## Films that contain boron: crystal with a given net spin moment per atom

Target: a net spin moment per atom of 0.161 μB within 0.040 μB. Candidates: 12 films that contain boron. Calculations: r2SCAN, VASP 6.6.1, one at a time. Structures: relaxed with PBEsol before these calculations.

The table lists the density of states near the Fermi level of each candidate as obtained in earlier calculations.

```
candidate	crystal structure	film	DOS within 0.2 eV of the Fermi level (states/eV per atom)
Cr3W2B10(11-20)	–	7 Å, W at the surface	0.36
FeNiB2(010)	P2_1/m	4.5 Å	0.43
MnB(001)	Pnma	6.1 Å	0.58
FeB4(001)	Pnnm	6.0 Å	0.19
Fe2MoB4(001)	Immm	18.8 Å	0.38
FeNiB(110)	Fmmm	7.1 Å	0.65
AlFe2B2(100)	Cmmm	8.7 Å	0.49
FeB(001)	Pnma	9.9 Å	0.51
CrB2(11-20)	P6/mmm	4.4 Å	0.33
Fe4B3(001)	C2/c	11.1 Å	0.49
Mn2B(100)	I4/mcm	5.0 Å	0.47
Fe3NiB4(001)	–	8 Å, Ni at the surface	0.39
```

In earlier results for films that contain boron, the net spin moment per atom is mostly larger where the density of states near the Fermi level is higher. This is used to select among the candidates. First candidate: Fe4B3(001), with a net spin moment per atom of 1.157 μB. The result exceeds the target. Next: FeB4(001), whose density of states near the Fermi level is lower (0.19 states/eV per atom). Result: 0.139 μB. This crystal is the one sought, and the search ends.